**Search over the thickness of a film with (100) faces for a target density of states near the Fermi level of Si2GeC (P-4m2)**

Calculations with PBE in VASP were used to establish the thickness of a film with (100) faces at which Si2GeC (P-4m2) attained a density of states near the Fermi level of 0.13 states/eV per atom, with a tolerance of 0.01 states/eV per atom. The geometries used here were taken from earlier relaxations with PBEsol. The grid of settings comprised 5.2, 8.7, 12.2 and 15.6 Å only.

At 15.6 Å, the initial calculation yielded 0.11 states/eV per atom. A value that was too low came from the first run, which used an extreme setting. The remaining settings all lay on one side, so 8.7 Å was taken next, with a result of 0.20 states/eV per atom.

The target was bracketed by 8.7 Å and 15.6 Å, and a run at 12.2 Å in between gave 0.13 states/eV per atom. With this result inside the tolerance, the search ended.